We want the pressure at which the density of KBr (rock salt) reaches 2.85 g/cm³, within 0.05 g/cm³. PBE calculations in the unnamed plane-wave code answer this. We can run the calculation only at -2, -1, 0, 0.3, 0.7, 1.5, 3, 5 and 7.5 GPa.

We start at 0 GPa. The result is 2.62 g/cm³.

Our current result is too low. Because pressure raises the density, we choose 0.7 GPa next. That run gives 2.75 g/cm³.

A straight line through the last two runs reaches the target at about 1.24 GPa. The nearest available setting is 1.5 GPa. It gives 2.87 g/cm³.

We are within the tolerance now, and the search stops after three runs.